For Cd3HgTe4 (P-43m), the biaxial strain in the (001) plane giving a volume per atom of 34.683 Å³, to within 0.030 Å³, was sought through a series of calculations with PET-OMat-S+D3(BJ) in UPET 0.3.1. At no setting other than -1, 0, +1 and +2 % was a run possible.

The run at 0 % came first and gave 34.854 Å³. It was known that stretching a crystal usually gives it more volume. As the value was too high, -1 % was chosen next, and it gave 34.664 Å³. This was within the tolerance, and the search ended. An interpolation between the runs gave about -0.90 % as the setting for exactly 34.683 Å³.